This entry looks for a Fermi velocity of 7.809 ×10⁵ m/s, to within 0.060 ×10⁵ m/s, among 8 crystals that contain tantalum, calculating one candidate at a time with HSE06 in the unnamed code. For the structures, a prior r2SCAN relaxation was used. Known mean atomic mass for all candidates:

```
candidate      mean atomic mass (u)
TaRh (P4/mmm)                   142
TaAu (P4/mmm)                   189
TaPt (P4/mmm)                   188
Ta3Mo (Fm-3m)                   160
Ta3Nb (Fm-3m)                   159
TaPd2 (Immm)                    131
TaIr (P4/mmm)                   187
Ta3Ru (Fm-3m)                   161
```

Among crystals that contain tantalum, a higher mean atomic mass has mostly gone with a higher Fermi velocity in earlier results, so the choice is made with that in mind.

First candidate: TaPd2, with a Fermi velocity of 6.279 ×10⁵ m/s. Below target, so the next pick is Ta3Ru, whose mean atomic mass, 161 u, is higher. Result: 5.377 ×10⁵ m/s. Ta3Ru moves the value away from the target, contrary to the rule of thumb. The mean atomic mass alone does not decide the outcome, so the search continues. With the value too low, TaAu comes next for its higher mean atomic mass of 189 u, and it gives 7.811 ×10⁵ m/s. Close enough to 7.809 ×10⁵ m/s. This crystal is the one, found after three runs.